## Finding a crystal with the wanted defect formation energy among hafnium vacancies

Among 10 hafnium vacancies, we want one whose defect formation energy comes to 16.1 eV, within 0.6 eV. Calculations run one candidate at a time with PBE in VASP. Earlier calculations give the outward shift of the neighbours of each candidate, listed below.

```
candidate	crystal structure	defect	mean outward shift of neighbours (Å)
CaMg4Hf	P-6m2	Hf vacancy, cell of 35 atoms	0.07
Hf2TiVO8	P2/m	Hf vacancy, cell of 23 atoms	0.15
Hf2Ge	I4/mcm	Hf vacancy, −2% biaxial strain in the (001) plane, cell of 23 atoms	-0.01
HfSnO4	Cmmm	Hf vacancy, cell of 23 atoms	0.16
Hf10CuSn7	P-31m	Hf vacancy (14-fold site), cell of 35 atoms	-0.02
HfO2	P4_2/nmc	Hf vacancy, cell of 23 atoms	0.11
HfPdSi	Pnma	Hf vacancy, cell of 23 atoms	-0.02
Zr3HfO8	P-4m2	Hf vacancy, cell of 47 atoms	0.12
ZrHf3Nb2N6	P3m1	Hf vacancy (site 1 of 3), cell of 35 atoms	0.10
ZrHf4N5	R-3m	Hf vacancy (site 1 of 2), cell of 29 atoms	0.08
```

In earlier results for hafnium vacancies, the ones whose outward shift of the neighbours is larger mostly have a defect formation energy that is higher, so the outward shift of the neighbours is a useful guide here. The first candidate is the Hf vacancy in Hf2Ge, and its defect formation energy comes out as 2.8 eV. That is too low, so a crystal with a larger outward shift of the neighbours is next: the Hf vacancy in Zr3HfO8, whose outward shift of the neighbours is 0.12 Å. It gives 16.1 eV. That fits the target of 16.1 eV, so this crystal is the answer.